### Search over biaxial strain in the (0001) plane for a given volume per atom of SiGe4SnN8 (R3m)

Task: set the biaxial strain in the (0001) plane so that the volume per atom of SiGe4SnN8 (R3m) is 10.03 Å³, within 0.02 Å³. Method: PBEsol. Program: VASP 6.6.1. The choice of setting is limited to -1, -0.5, 0, +0.5 and +1 %.

At 0 %, the first run gives 10.21 Å³.

The value so far is too high. Since stretching a crystal usually gives it more volume, the next setting is -1 %. It gives 10.04 Å³.

This is close enough. The search stops.